ScAgO2 (P6_3/mmc): basal-plane lattice thermal conductivity at 300 K against biaxial strain in the (0001) plane

Exercise: at which biaxial strain in the (0001) plane does the basal-plane lattice thermal conductivity at 300 K of ScAgO2 (P6_3/mmc) reach 13.40 W/(m K), within 0.20 W/(m K)? We answer this with PET-OMAD-S calculations in UPET 0.3.1. Consider only -1, -0.5, 0, +0.5 and +1 %, since runs at any other setting are not possible here.

The first run, at +0.5 %, gives 14.19 W/(m K). The result exceeds the target. With only one run the direction is unknown, so we calculate at +1 % as well and obtain 13.35 W/(m K). Since this agrees with the target 13.40 W/(m K) within the tolerance, the search stops here.